The question here is at which biaxial strain in the (0001) plane the density of AlGa2As3 (P3m1) reaches 4.56 g/cm³, within 0.01 g/cm³. Calculations with GFN1-xTB in tblite are used to answer it. Calculations can be run only at the following settings: 0, +0.8, +1.6 and +2.4 %.

The first run, at 0 %, gives 4.66 g/cm³. So far the result is too high. It is known that stretching a crystal usually lowers its density, and this points to +0.8 % as the next setting. That run gives 4.61 g/cm³. A linear estimate from the last two runs puts the target at about +1.60 %. We run the nearest available setting, +1.6 %, and get 4.56 g/cm³. This is within the tolerance, so the search ends here after three runs.